Among 15 crystals that contain silicon, one with a maximum zone-centre phonon frequency without LO shift of 925.9 cm⁻¹ within 20.0 cm⁻¹ is sought. LDA calculations in VASP, one candidate at a time. Already known mean atomic mass per candidate:

```
candidate  structure  mean atomic mass (u)
SiC           P6_3mc                 20.05
Si2N2O        Cmc2_1                 20.04
SiGe2Sn         P3m1                 73.01
SiGe5N8          I-4                 35.95
Si5Ge3            Cm                 44.79
Si5Ge3          Amm2                 44.79
ScVSi2        Pmn2_1                 38.02
TiMoSi2         Pmm2                 50.00
HfVSi2          Pmmm                 71.40
Si5Ge3          P3m1                 44.79
TiTaSi2         Cmmm                 71.25
CaHfSi2         Amm2                 68.68
K2SiF6         Fm-3m                 24.47
MoSiC2        P6_3mc                 37.01
Mg2SiGeN4         Pc                 25.67
```

For crystals that contain silicon, earlier results link a higher mean atomic mass mostly to a lower maximum zone-centre phonon frequency without LO shift. The choice of candidates follows this.

ScVSi2 first. Its maximum zone-centre phonon frequency without LO shift comes out as 451.3 cm⁻¹. Since the result falls short, the next pick has a lower mean atomic mass: Si2N2O at 20.04 u, yielding 1077.8 cm⁻¹. A straight line through the last two results gives a mean atomic mass of about 24.40 u. The nearest candidate left, K2SiF6 with 24.47 u, gives 747.4 cm⁻¹. The last two results, joined linearly, point to a mean atomic mass of about 22.08 u. Of those left, SiC is closest (20.05 u). Result 918.0 cm⁻¹. This crystal is the one looked for, and the search ends here.